**MgZn3O4 (Cmc2_1): the mean nearest-neighbour distance as a function of the share of Zn replaced by Cd**

The task is to determine the share of Zn replaced by Cd that brings the mean nearest-neighbour distance of MgZn3O4 (Cmc2_1) to 2.0567 Å ± 0.0030 Å, by calculations with MACE-MPA-0 in MACE. Only the settings 0, 16.7, 66.7, 83.3 and 100 % can be computed.

Starting at 66.7 %, the calculation returns 2.0522 Å. The value is below the target, but the direction of change is not yet known. At 16.7 %, a second run gives 2.0047 Å.

The result went the wrong way, so the next setting, 83.3 %, lies on the other side. It gives 2.0651 Å. No setting meets the tolerance. The target of 2.0567 Å lies between the results for 66.7 % and 83.3 %, which are neighbouring settings, but neither result is close enough. The closer is 66.7 %, with 2.0522 Å. A straight line between the two results reaches the target at about 72 %.